The search covers 14 crystals of space group C2/m that contain sulfur and looks for a shear modulus of 12.34 GPa ± 1.00 GPa. Each candidate gets its own MACE-MPA-0+D3(BJ) calculation in MACE. Each candidate already has a calculated formation energy. The values are these:

\begin{tabular}{lr}
\hline
candidate & formation energy (eV/atom) \\
\hline
SiSn3S8 & -0.56 \\
HfTiSn2S8 & -1.01 \\
GaInS2 & -0.65 \\
Ga2Se2S3 & -0.44 \\
AlGaS3 & -0.97 \\
Zr3Se4S2 & -1.45 \\
Ti2Sn3S10 & -0.86 \\
Bi2Sb2Te5S & -0.22 \\
ZrHfSn2S8 & -1.07 \\
Mg2ZnCdSe2S2 & -0.98 \\
Ga2SeS4 & -0.51 \\
Sb4Te3S3 & -0.20 \\
Hf2PtS6 & -1.20 \\
HfSn4S10 & -0.77 \\
\hline
\end{tabular}

For crystals of space group C2/m that contain sulfur, earlier results link a higher formation energy to a lower shear modulus in most cases. The search uses this to pick candidates.

We start with Hf2PtS6. Its shear modulus comes out as 20.59 GPa.

The value is too high. Next comes Ti2Sn3S10, with a higher formation energy of −0.86 eV/atom, and it gives 26.67 GPa.

Contrary to the guide, the result for Ti2Sn3S10 drifts from the target. The formation energy is only part of the picture. Since the value is too high, we choose Bi2Sb2Te5S, whose formation energy is higher at −0.22 eV/atom. Its result is 17.59 GPa.

That is too high, so the next candidate has a higher formation energy: Sb4Te3S3, at −0.20 eV/atom. It gives 11.78 GPa.

This crystal meets the target of 12.34 GPa. The search ends after four runs.